Using PBE+D3(BJ) in VASP 6.6.1, I vary the biaxial strain in the (100) plane until the in-plane stress of TiWMo2Te2Se6 (Cm) is -1.72 GPa to within 0.20 GPa. The settings open to me are -1, -0.5, +0.5 and +1 %, and nothing else.

I started at -0.5 % and got -0.86 GPa.

The current value is too high, and more stretching needs more tensile stress. That points me to -1 %, which came out at -1.75 GPa.

That matches -1.72 GPa within tolerance. Done.

Between the runs, an interpolation puts exactly -1.72 GPa at about -0.983 %.